The question is at which biaxial strain in its plane the mean nearest-neighbour distance of Ga3TeSeS (single layer) reaches 2.469 Å, within 0.001 Å. I answered it with calculations using PET-OMat-S in UPET. The available runs are at 0, +0.75, +1.5 and +3 %, and computing at any other setting was not possible.

The first run, at +1.5 %, gives 2.475 Å. So far the result is too high, and stretching a crystal usually moves its atoms apart. That points to 0 %, and running it gave 2.462 Å. Linearly, the last two runs point to about +0.81 %. I used +0.75 %, the nearest setting, and got 2.469 Å. Close enough: the result is within tolerance, and three runs were needed in total.